The question here concerns TiCrP (P-62m): for what pressure is its density equal to 6.089 g/cm³, within 0.020 g/cm³? I address it with PBEsol, as implemented in VASP. The available data are limited to the settings 0, 5, 10, 15 and 20 GPa.

The run at 0 GPa, with which I began, gives 5.843 g/cm³. It is known that pressure raises the density. With the current value too low, this points me towards 10 GPa, where the result is 6.090 g/cm³. This lies within the tolerance of the target, so I end the search here, after two runs. If I interpolate between the runs, the value 6.089 g/cm³ itself corresponds to about 9.96 GPa.